### Reaching a chosen uniaxial stress in NbAlO4 (C2/m) by adjusting strain along [100] under uniaxial stress

For NbAlO4 (C2/m), we search for the strain along [100] under uniaxial stress that yields a uniaxial stress of 2.58 GPa, allowing a deviation of 0.50 GPa. Each trial is a calculation with LAK in VASP. Runs can be made at -2.4, -1.2, +1.2 and +2.4 %, but not at values in between or beyond these.

We begin at -2.4 %, where the calculation yields -5.81 GPa.

The result up to this point is too low. It is known that more stretching needs more tensile stress, so the setting has to be shifted accordingly, and with +1.2 % the calculation gives 2.64 GPa. This meets the target of 2.58 GPa within the tolerance, and so the search is finished.